**Biaxial strain in its plane required for a given electron affinity in GaIn3Te4 (single layer)**

The aim is the biaxial strain in its plane giving GaIn3Te4 (single layer) an electron affinity of 4.17 eV, within 0.03 eV, found by BLYP calculations in SIESTA. The crystal structures were relaxed beforehand with PBE. Results are available solely for 0, +1.5, +3 and +4.5 %.

Initially, at 0 %, the value is 3.78 eV.

With the first run at the end of the range already too low, the remaining candidates lie on one side. Of these, +3 % comes next and gives 4.15 eV. The result matches the target of 4.17 eV within the tolerance, so the search ends after two runs.